At which share of Cd replaced by Ag does the lattice parameter a of Cd4Te2SeS (Pmm2) reach 4.31 Å, within 0.01 Å? This section answers the question with LDA calculations in VASP 6.6.1. Calculations are available only at 0, 6.25, 12.5 and 25 %.

The initial run is made at 0 % and gives 4.37 Å. A value that is too high at the extreme setting of the range leaves only one direction open. The search continued with 6.25 % and obtained 4.35 Å. The direction was right, but the step fell short, so the search proceeds to 25 %. The result is 4.29 Å. The runs at 6.25 % and 25 % fall on either side of the target. A run at 12.5 %, between the two, gives 4.32 Å. The value falls within the tolerance, which ends the search after four runs.